# Search over biaxial strain in the (001) plane for a chosen strain normal to the plane of Mo2SeS3 (P2_1/m)

For Mo2SeS3 (P2_1/m) we search for the biaxial strain in the (001) plane that gives a strain normal to the plane of -1.097 % within 0.100 %. Each run is a PET-OMat-S+D3(BJ) calculation in UPET 0.3.1. Only -2.4, -1.2, +1.2 and +2.4 % are available as settings for a run.

We start at -1.2 % and get 0.522 %. The value so far is too high. Since a crystal that is stretched in a plane usually gets thinner across it, the next setting to try is +1.2 %, which gives -0.573 %. A straight line through the last two runs reaches the target at about +2.3 %. The nearest setting we can use is +2.4 %, and it gives -1.159 %. That is within the tolerance, so the search ends here.